Goal: find the biaxial strain in the (010) plane that gives HfGe2N4 (Pm) a mean nearest-neighbour distance of 1.890 Å, to within 0.002 Å. Each run is a PBEsol calculation in GPAW. The available settings are 0, +1.5, +3 and +4.5 %. No other settings can be run.

First run: +3 %, giving 1.902 Å. The current value is too high, and stretching a crystal usually moves its atoms apart. We therefore try 0 % and get 1.877 Å.

From the last two runs, a straight line hits the target at roughly +1.6 %. At +1.5 %, the closest setting, the result is 1.890 Å. The result meets the tolerance. We stop here.